The biaxial strain in the (0001) plane at which SiSn (P-6m2) has a minimum direct gap of 0.477 eV (tolerance 0.020 eV) is determined from a series of PBE+D3(BJ) calculations with CP2K. Calculations are available only at -2.4, -1.6, -0.8 and 0 %.

An initial calculation at 0 % gives 0.211 eV. Run 1 was placed at a boundary setting and returned a value below the target. All remaining candidates lie on one side of it. The next run, at −1.6 %, returned 0.434 eV. Since the change was in the right sense but too small, −2.4 % is tried next, giving 0.546 eV. Neither −2.4 % nor −1.6 % gives a result within the tolerance, although the target 0.477 eV lies between their results and no setting lies between them. The better of the two is −1.6 %, at 0.434 eV. The linear estimate for the target is about −1.91 %.